The task was to find which of 9 crystals of space group Amm2 that contain sulfur had a volume per atom of 25.4 Å³, within 0.3 Å³. The volume per atom was calculated with PBEsol in VASP for one candidate at a time.

The mean atomic mass of each candidate was already known and is listed in the following table.

```
candidate,mean atomic mass (u)
Zn4SeS3,54.6
Li2Nb3TeS6,51.0
Mg2CrSO8,21.7
Cd4SeS3,78.1
LiGaS2,35.2
ZnCd3Te3S,102.2
AgGaS2,60.4
Ag2HgSnSe2S2,94.6
Na2LiS3,24.8
```

For crystals of space group Amm2 that contain sulfur, earlier results had shown that a higher mean atomic mass mostly went with a larger volume per atom. The next candidate was chosen with this in mind.

The search began with Mg2CrSO8. Its volume per atom came out as 11.6 Å³. Because the result was too low, the search turned to a higher mean atomic mass. Ag2HgSnSe2S2, with a mean atomic mass of 94.6 u, gave 25.6 Å³. Since this was close enough to 25.4 Å³, this crystal was the one looked for and the search ended after two runs.